There are 9 candidates, all of them crystals that contain nitrogen. We want one with a minimum direct gap of 4.0 eV, accurate to 0.1 eV. The calculations use HSE06@PBE, run in GPAW 26.7.0. The crystal structures were relaxed beforehand with PBE. The following table lists the mean atomic mass of each candidate, which is known beforehand.

<table>
<tr><th>candidate</th><th>mean atomic mass (u)</th></tr>
<tr><td>AlGa2B3N6 (P3m1)</td><td>23.57</td></tr>
<tr><td>SiGe3SnPbN8 (Pm)</td><td>48.85</td></tr>
<tr><td>AlGa7N8 (Cm)</td><td>39.19</td></tr>
<tr><td>Al2GaIn3N6 (P3m1)</td><td>46.02</td></tr>
<tr><td>YGaN2 (P3m1)</td><td>46.66</td></tr>
<tr><td>MgSiN2 (P3m1)</td><td>20.10</td></tr>
<tr><td>Li2ZrN2 (P-3m1)</td><td>26.62</td></tr>
<tr><td>GaAlN2 (Cm)</td><td>31.18</td></tr>
<tr><td>Zr5SiN8 (R-3m)</td><td>42.59</td></tr>
</table>

Among crystals that contain nitrogen, a higher mean atomic mass mostly goes with a smaller minimum direct gap. This is known from earlier results. It helps us choose the next candidate.

Step 1: calculate Zr5SiN8. The result is 2.2 eV.

Too low. Next comes AlGa2B3N6, with a lower mean atomic mass of 23.57 u. It yields 4.1 eV.

This lies within the tolerance. The search therefore stops at this crystal.